# Finding the biaxial strain in the (110) plane that gives Ga2BiAs (P-4m2) a target mean nearest-neighbour distance

This work finds, by PBE calculations with VASP, the biaxial strain in the (110) plane for which the mean nearest-neighbour distance of Ga2BiAs (P-4m2) equals 2.5821 Å to within 0.0010 Å. We considered exclusively the values -2.25, -1.5, -0.75 and 0 %.

Initially, at 0 %, the value is 2.6018 Å. The value so far is too high. Since stretching a crystal usually moves its atoms apart, the next run uses −1.5 % and gives 2.5892 Å. Linear estimation from the last two points suggests about −2.35 %, so −2.25 % is run next, yielding 2.5823 Å. This value is within the tolerance, and the search stops here after three runs.